Which biaxial strain in the (0001) plane brings the minimum direct gap of GaInCu2O4 (P-3m1) to 1.344 eV within 0.006 eV? Runs with PBEsol+U in Quantum ESPRESSO answer this. All crystal structures had been relaxed with PBE before these calculations. Calculations exist for -2.4, -1.2, 0, +1.2 and +2.4 % and for no other settings.

A first calculation at +1.2 % returns 1.395 eV. The value is too high, but the direction is not yet known. A second run at 0 % gives 1.435 eV. A straight line through the last two points gives about +2.7 %. The nearest available setting is +2.4 %. It yields 1.345 eV. That is close enough to 1.344 eV. The search stops after three runs.